Search among 14 crystals that contain barium for a density of states near the Fermi level of 0.487 states/eV per atom, within 0.040 states/eV per atom. Method: LDA in GPAW 26.7.0, one candidate per run. Structures: relaxed with r2SCAN prior to these calculations. For each candidate the mean atomic mass is known in advance:

\begin{tabular}{lrr}
\hline
candidate & structure & mean atomic mass (u) \\
\hline
Ba2IrO4 & I4/mmm & 76 \\
Ba2NbFeO6 & P4/mmm & 52 \\
BaAg5 & P6/mmm & 113 \\
BaCaPd4As4 & I4/mmm & 90 \\
BaCuF3 & cubic perovskite & 52 \\
BaNiIr2 & R3m & 145 \\
Ba3Cu & Cmmm & 119 \\
BaNaP6 & Cm & 43 \\
BaSrHfNbO6 & F-43m & 59 \\
BaSi2 & P6/mmm & 64 \\
Ba3Co & Cmmm & 118 \\
BaCaPd4Bi4 & I4/mmm & 144 \\
BaPb5 & P6/mmm & 196 \\
Ba2AlOsS6 & Fm-3m & 68 \\
\hline
\end{tabular}

For crystals that contain barium, earlier results indicate that mean atomic masses and densities of states near the Fermi level mostly rise together. Candidates are chosen accordingly. The search begins with BaCaPd4As4, which gives 0.386 states/eV per atom. The value is too low. BaAg5, with a higher mean atomic mass of 113 u, comes next and gives 0.512 states/eV per atom. This crystal is the one sought. Search complete.